At which strain along [110] under uniaxial stress does the minimum direct gap of C (diamond) come to 7.323 eV, within 0.010 eV? I tried to answer this with PBE0@PBE calculations in GPAW 26.7.0. The atomic positions and cells had been relaxed with r2SCAN before I ran these calculations. Only the following settings could be computed: -1.5, -1, -0.5 and 0 %.

My first run, at 0 %, gives 7.625 eV.

At the edge of the available range, the first setting gives a value above the target. The search is thus restricted to one side. Setting −1 % is tried next and yields 7.430 eV.

Fitting a straight line to the last two runs points to about −1.55 %. The nearest setting, −1.5 %, gives 7.327 eV.

That result lies within the tolerance, so three runs were all it took.